**Search over biaxial strain in the (0001) plane for the target minimum direct gap of WMoS4 (P-6m2)**

Runs with optB88-vdW in CP2K determine at which biaxial strain in the (0001) plane the minimum direct gap of WMoS4 (P-6m2) equals 1.738 eV, within 0.030 eV. All calculations use structures relaxed beforehand with PBE+D3(BJ). We can run calculations only at -3, -1.5, 0, +1.5 and +3 %.

A first run at 0 % returns 1.550 eV. To find the direction after a result below the target, we run at -1.5 % and obtain 1.731 eV. With the result inside the tolerance around the target of 1.738 eV, the search finishes after two runs.